Finding the shear strain between [110] and [001] that gives Mo (bcc) its desired mean nearest-neighbour distance

At which shear strain between [110] and [001] does the mean nearest-neighbour distance of Mo (bcc) reach 2.722 Å, within 0.001 Å? Calculations with PBE in SIESTA 5.4.2 are used to answer this question. Within this study, a crystal can be computed at 0, +0.75, +1.5 and +2.25 % only.

At 0 %, the starting point, the calculation returns 2.742 Å.

With the extreme setting of the first run giving too high a result, every remaining candidate lay on a single side of it. Of these, +1.5 % was tried next, and the calculation returned 2.722 Å.

That is close enough to the target of 2.722 Å, so the search stops after two runs.